For Na2O (antifluorite), the question is at which share of O replaced by Se the maximum zone-centre vibration frequency reaches 223 cm⁻¹, within 6 cm⁻¹. Calculations with PBEsol in Quantum ESPRESSO 7.5 answer it one run at a time. The calculations can only be carried out at a fixed set of settings, namely 0, 25, 75 and 100 %.

The search opens at 75 %, with a result of 255 cm⁻¹.
Since the result lies above the target and one run says nothing about the trend, a second run follows at 100 %. The result is 226 cm⁻¹.
This result is within the tolerance, which brings the search to an end.